The question is which of 9 crystals of space group R32 has a minimum direct gap of 2.36 eV, within 0.10 eV. We calculate the minimum direct gap one candidate at a time with TPSS in VASP. Structural relaxation was done separately and earlier, with PBEsol.

The table gives the mean atomic mass of each candidate, which is known in advance.

```
candidate  mean atomic mass (u)
LaYAl2O6                     38
ScInO3                       42
KLiBi2O6                     56
HfZnO3                       58
YScO3                        36
ScAlO3                       24
ScGaO3                       33
KLiTa2O6                     50
ScBiO3                       60
```

Earlier results for crystals of space group R32 show that a higher mean atomic mass mostly goes with a smaller minimum direct gap. We use that to guide the choice. For the first candidate, LaYAl2O6, the minimum direct gap is 4.80 eV. The result is above target, so a higher mean atomic mass is called for. HfZnO3 has 58 u and comes out at 3.70 eV. Above target, so on to ScBiO3, where the mean atomic mass is higher (60 u). It gives 2.34 eV. So this is the one, and the search ends here.